The aim was a mean nearest-neighbour distance of 1.966 Å for TaW3O8 (Pmmm), within 0.001 Å, by adjusting the biaxial strain in the (100) plane. All runs were PET-OMAD-S calculations in UPET. The calculations can only be run at -2.25, -1.5, -0.75 and 0 %.

A first calculation at 0 % came out at 1.976 Å. Because stretching a crystal usually moves its atoms apart, a value that is too high tells you which side of the range to search. I therefore went to −1.5 % and got 1.958 Å. A linear estimate from the last two points puts the target at roughly −0.83 %, so the next run was at −0.75 %, the closest available setting, giving 1.966 Å. That falls within the tolerance, so no further runs were needed.